# Finding the pressure that gives WSe2 (R3m) a target mean nearest-neighbour distance

We look for the pressure that brings the mean nearest-neighbour distance of WSe2 (R3m) to 2.510 Å, with a tolerance of 0.001 Å. Each run uses GFN1-xTB in tblite 0.8.0. Only the settings 0, 1, 2 and 3 GPa are available for runs.

You start at 0 GPa and obtain 2.520 Å. The current value is too high. From physics we know that pressure usually brings the atoms closer together, so 2 GPa is the sensible next choice. It yields 2.513 Å.

The last two runs, joined by a straight line, suggest about 2.9 GPa. The closest available choice is 3 GPa, and it yields 2.509 Å. This lies within the tolerance, so the search stops.